Finding the biaxial strain in the (0001) plane for a target in-plane stress in GaAs (wurtzite)

The task is to find the biaxial strain in the (0001) plane that gives GaAs (wurtzite) an in-plane stress of 1.184 GPa. The result may differ from the target by 0.200 GPa. Each run uses PBEsol in GPAW. We can run calculations at the following settings only: -1.5, -0.75, +0.75 and +1.5 %.

The first run is at -1.5 %. It gives -2.625 GPa. The current value is too low. From physics, more stretching needs more tensile stress. The search therefore moves to +0.75 %. This run gives 1.194 GPa.

This is within the tolerance of the target. The search stops here. If we interpolate between the runs, exactly 1.184 GPa corresponds to about +0.744 %.